Among 10 films that contain potassium, one with a work function of 3.62 eV, within 0.09 eV, is sought. Candidates are calculated one at a time with PBE in VASP. Known values of mean nearest-neighbour distance from earlier calculations:

| candidate | crystal structure | film | mean nearest-neighbour distance (Å) |
|---|---|---|---|
| Cs2K(110) | – | 11 Å, Cs at the surface | 4.539 |
| KNiS2(001) | C2/c | 5.1 Å | 2.357 |
| K3Na(111) | – | 12 Å, Na at the surface | 4.186 |
| KMnP(100) | P4/nmm | 9.5 Å | 2.587 |
| KSb(010) | P2_1/c | 17.7 Å | 3.214 |
| KFe2As2(101) | I4/mmm | 3.6 Å | 2.541 |
| KLaAl8(010) | C2/m | 4.4 Å | 2.798 |
| KAg3Se2(100) | C2/m | 15.1 Å | 2.796 |
| K3P(10-10) | P6_3/mmc | 9.9 Å | 3.129 |
| KFeSe2(001) | C2/c | 7.8 Å | 2.539 |

Earlier results for films that contain potassium show that those with a larger mean nearest-neighbour distance mostly have lower values of work function. This guides the choice.

1. First comes KAg3Se2(100), which gives 4.07 eV.
2. This is above the target. A candidate with a larger mean nearest-neighbour distance should help, and K3P(10-10) has one, at 3.129 Å. Its result is 1.97 eV.
3. Linear estimate from the last two results: a mean nearest-neighbour distance of about 2.867 Å. Next is KLaAl8(010), nearest at 2.798 Å, giving 3.64 eV.

The search therefore ends here with the crystal sought.